## Setting the volume per atom of Li2TaSbO6 (R3) by variation of biaxial strain in the (11-20) plane

Using SevenNet-0 in SevenNet, runs on Li2TaSbO6 (R3) are made at several values of biaxial strain in the (11-20) plane until the volume per atom comes to 10.94 Å³, within 0.03 Å³. Calculations could be carried out only at the following settings: -1.2, 0, +1.2 and +2.4 %.

The first run, at 0 %, gave 10.78 Å³.

Given that stretching a crystal usually gives it more volume, a value that is too low indicates on which side the next setting should lie. Accordingly, +2.4 % was chosen and gave 11.13 Å³.

A straight line through the last two runs reaches the target at about +1.1 %. The nearest available setting, +1.2 %, gave 10.95 Å³.

The target is thus met within the tolerance, and the search concludes.

The following table lists the runs in the order of their execution.

```json
[
  {"strain (%)": 0, "volume per atom (Å³)": 10.78},
  {"strain (%)": 2.4, "volume per atom (Å³)": 11.13},
  {"strain (%)": 1.2, "volume per atom (Å³)": 10.95}
]
```